Target strain normal to the plane of Ni3PdSi2Ge2 (Pm): scan over biaxial strain in the (010) plane

Calculations with MACE-MPA-0 in MACE 0.3.16 were used to find the biaxial strain in the (010) plane giving Ni3PdSi2Ge2 (Pm) a strain normal to the plane of −1.1 %, within 0.2 %. The set of settings was fixed in advance at -1.5, -0.75, +0.75 and +1.5 %, so runs could be made at these values only.

A first run at −0.75 % gave 1.2 %.
With the value so far too high, the search moved to the side indicated by the physics, because a crystal that is stretched in a plane usually gets thinner across it. The run at +1.5 % gave −2.3 %.
A linear estimate from the last two runs put the target at about +0.73 %. The run was made at +0.75 %, the nearest available, and gave −1.2 %.
That met the target of −1.1 % within the tolerance, so the search stopped.